A search was made for the biaxial strain in the (0001) plane at which the density of states near the Fermi level of HfMoN2 (P-6m2) equals 0.353 states/eV per atom to within 0.001 states/eV per atom, using PBE as implemented in the unnamed plane-wave code. Only the settings -4.5, -3, -1.5 and 0 % can be examined, as the runs are restricted to these values.

The value obtained at 0 %, the starting point, is 0.444 states/eV per atom.

With the first run placed at one end of the range of settings and its result too high, the remaining candidates all lay on one side, and the following run, at -1.5 %, gave 0.386 states/eV per atom.

From the last two runs, a linear estimate puts the target at roughly -2.4 %. The closest setting that can be used is -3 %, where the value is 0.352 states/eV per atom.

This lies within the tolerance, and the search ended there.